Determination of the biaxial strain in the (001) plane at which SiGe4Sn (Imm2) attains a specified strain normal to the plane

The aim is a strain normal to the plane of −0.86 % (tolerance 0.20 %) for SiGe4Sn (Imm2), to be reached by adjusting the biaxial strain in the (001) plane. All runs are carried out with GPAW 26.7.0 at the PBEsol level. Only the settings -2, -1, +1 and +2 % can be used for runs.

The first run, at −2 %, gives 1.63 %. A value that is too high has been obtained up to this point. Given that a crystal that is stretched in a plane usually gets thinner across it, the next run is made at −1 %. The result is 0.82 %. A straight line through the last two runs reaches the target at about +1.1 %. The nearest available setting, +1 %, gives −0.84 %. The result agrees with the target, −0.86 %, to within the tolerance. The search is therefore stopped.